Calculations in Quantum ESPRESSO 7.5 with rVV10 give the band gap of one candidate at a time. The search covers 10 crystals that contain molybdenum. The target is 0.43 eV, within 0.01 eV. Before these calculations, the crystal structures had been relaxed with another method, rev-vdW-DF2. The table lists the known mean atomic mass of each candidate:

```
candidate,mean atomic mass (u)
ReMoTe4 (P-6m2),132
WMoTe2Se2 (P-6m2),115
Mo4Te7Se (P3m1),113
W2Mo2Te7Se (P3m1),128
MoSe2 (P6_3/mmc),85
Mo2Se3S (P3m1),77
W2Mo2Te5Se3 (P3m1),120
Mo4Te7S (Pm),109
MoSeS (P6_3mc),69
MoTeSe (P-3m1),101
```

Among crystals that contain molybdenum, a higher mean atomic mass mostly goes with a smaller band gap. Earlier results show this. We use it to pick the next candidate.

First up: Mo4Te7S, with a band gap of 0.49 eV. Too high. We move to a higher mean atomic mass and pick WMoTe2Se2 (115 u). The result is 0.72 eV. The result for WMoTe2Se2 moved away from the target. The rule of thumb failed here. Mean atomic mass is not all that counts. The search goes on. Since the value is too high, the next candidate has a higher mean atomic mass. That is ReMoTe4, with 132 u. Its result is 0.00 eV. A straight line through the last two results puts the target at a mean atomic mass of about 122 u. Of those left, W2Mo2Te5Se3 comes nearest, at 120 u. It gives 0.51 eV. Draw a straight line through the last two results. It reaches the target near a mean atomic mass of 122 u. The closest remaining candidate is W2Mo2Te7Se (128 u), which gives 0.43 eV. The result matches 0.43 eV within the tolerance. The search among the crystals stops here.